Finding the volume per atom that gives W (bcc) a chosen pressure

Our goal: tune the volume per atom until the pressure of W (bcc) comes to -2.0 GPa, to within 1.0 GPa. Each run is a SVWN5 calculation done in VASP. The list of possible settings is short: 15.214, 15.531, 16.164 and 16.482 Å³. Nothing outside that list can be run.

The first run is at 16.164 Å³, and it gives -14.1 GPa.

Here the physics tells us where to go: a smaller volume means a higher pressure. Our value is too low, so we step to 15.531 Å³ and get -2.2 GPa. That is within the tolerance of the target, so the search ends here.